**Tuning the Fermi velocity of CoSi2 (fluorite) by biaxial strain in the (001) plane**

Problem: find the biaxial strain in the (001) plane at which the Fermi velocity of CoSi2 (fluorite) reaches 7.034 ×10⁵ m/s within 0.030 ×10⁵ m/s. The Fermi velocity is calculated with PBEsol in VASP 6.6.1. Calculations are available only at the following settings: -4.5, -3, -1.5 and 0 %.

The search begins at 0 %, where the value obtained is 7.629 ×10⁵ m/s. An extreme setting was used first and gave a value above the target. The search is thus confined to the settings on the opposite side, of which -1.5 % is taken next. It yields 7.577 ×10⁵ m/s. The previous step did not go far enough, so the setting is moved on in the same direction, to -4.5 %. This gives 7.026 ×10⁵ m/s. With this result the target of 7.034 ×10⁵ m/s is reached within the tolerance, and the search stops. By interpolation, the setting for exactly 7.034 ×10⁵ m/s is about -4.46 %.